The density of LaYTa2O8 (P2) is to be brought to 7.366 g/cm³, within 0.010 g/cm³, by choosing the biaxial strain in the (001) plane. Calculations use PBE in VASP. Only the settings 0, +0.8, +1.6 and +2.4 % are available for calculation.

Starting at +2.4 %, the result is 7.210 g/cm³. The last result was too low. The relevant physical fact is that stretching a crystal usually lowers its density. Accordingly, +0.8 % was chosen next. This run gave 7.361 g/cm³. The target is met within the tolerance. The search ends with this run.